## Selecting from films with (11-20) faces that contain nitrogen by minimum direct gap

Using PBE in VASP, the minimum direct gap is calculated for candidates from 10 films with (11-20) faces that contain nitrogen in turn until one lies within 0.10 eV of 1.58 eV.

The mean nearest-neighbour distance of each candidate is known from earlier calculations and is listed below.

| candidate | crystal structure | film | mean nearest-neighbour distance (Å) |
|---|---|---|---|
| In2AsN(11-20) | P3m1 | 3.9 Å | 2.207 |
| Al2Ga2PN3(11-20) | P3m1 | 6.6 Å | 1.920 |
| BN(11-20) | wurtzite | 5.1 Å | 1.467 |
| Hf2SN2(11-20) | P6_3/mmc | 3.6 Å | 2.129 |
| Li4IN(11-20) | R-3m | 7.7 Å | 2.097 |
| CaCN2(11-20) | R-3m | 3.7 Å | 1.502 |
| Sc3AlN4(11-20) | R-3m | 7.8 Å | 2.081 |
| CaZrPN(11-20) | R3m | 7.1 Å | 2.251 |
| Al3GaPN3(11-20) | P3m1 | 4.9 Å | 1.914 |
| AlBPN(11-20) | P3m1 | 4.8 Å | 1.689 |

The candidates are films with (11-20) faces that contain nitrogen. For such films with (11-20) faces that contain nitrogen, earlier results link a larger mean nearest-neighbour distance with a smaller minimum direct gap in most cases. The choice relies on this link.

The search starts with BN(11-20), which gives 3.92 eV. To bring the value down, Sc3AlN4(11-20) is calculated next, with a larger mean nearest-neighbour distance of 2.081 Å. It yields 0.30 eV. Fitting a straight line to the last two points gives a target mean nearest-neighbour distance near 1.864 Å. Al3GaPN3(11-20), with 1.914 Å, is the nearest candidate left and gives 1.67 eV. After three runs, Al3GaPN3(11-20) gives 1.67 eV and meets the target.